The aim here is to find the pressure at which the volume per atom of YAlO3 (cubic perovskite) reaches 9.92 Å³, to within 0.02 Å³. This was done with calculations using r2SCAN in GPAW. For this part of the report, the only settings that could be modelled were 0, 2.5, 5 and 7.5 GPa.

A first run was made at 5 GPa, and the result is 9.81 Å³. It is known that pressure lowers the volume per atom. As the result up to this point was too low, this pointed towards 0 GPa, which gave 10.03 Å³. A straight line through the last two runs reaches the target at about 2.5 GPa. The nearest available setting is 2.5 GPa, which gives 9.92 Å³. This is close enough to 9.92 Å³ to meet the tolerance, and so the search ended.